Tuning the minimum direct gap of GeC (wurtzite) by biaxial strain in the (0001) plane

The task is to determine the biaxial strain in the (0001) plane that brings the minimum direct gap of GeC (wurtzite) to 2.874 eV, allowing a deviation of 0.040 eV. Each run is a PBEsol calculation in GPAW. Consider only -1, 0, +1 and +2 %, since runs at any other setting are not possible here.

A first calculation at +2 % gives 2.295 eV.
The first value is too low, and it was obtained at an end of the range. Only one direction is left. Setting 0 % gives 2.864 eV.
The result is within the tolerance of the target value, so no further run is needed. The search took two runs.